## Searching crystals that contain carbon for a target elastic constant C13

Which of 12 crystals that contain carbon has an elastic constant C13 of 94.7 GPa, within 6.0 GPa? Candidates are calculated one at a time with PET-MAD-S 1.6 in UPET. From earlier runs, the volume per atom of each candidate is as follows.

```
candidate	volume per atom (Å³)
Ta3WC4 (R-3m)	10.90
TaMo2CN2 (P-6m2)	10.47
YHfC2 (R-3m)	14.28
Hf2TaSi3C6 (P3m1)	12.79
Ge9C (R3m)	20.66
Ti4TaC2N3 (R3m)	10.02
Y3CF5 (P-62m)	14.36
Ti3Al2W3C4 (P-3m1)	12.38
Ba2Ag2SeC (P-6m2)	25.55
TaNb2C3 (P-3m1)	11.27
TaNbWC3 (I4mm)	10.92
Ga2InAg3C3 (P-62m)	16.12
```

Earlier results for crystals that contain carbon show that those with a larger volume per atom mostly have a lower elastic constant C13. This guides the choice among the candidates.

1. The search starts with TaNb2C3, whose elastic constant C13 comes out at 180.6 GPa.
2. The result lies above the target, so the search moves to a larger volume per atom. Ga2InAg3C3, at 16.12 Å³, gives 33.6 GPa.
3. The linear estimate from the last two results is a volume per atom of about 14.10 Å³. Of the crystals left, YHfC2, at 14.28 Å³, is nearest, and it gives 82.1 GPa.
4. Since this falls short, a candidate with a smaller volume per atom is chosen: Hf2TaSi3C6 (12.79 Å³), which returns 91.1 GPa.

Close enough to 94.7 GPa. This crystal is the one, found after four runs.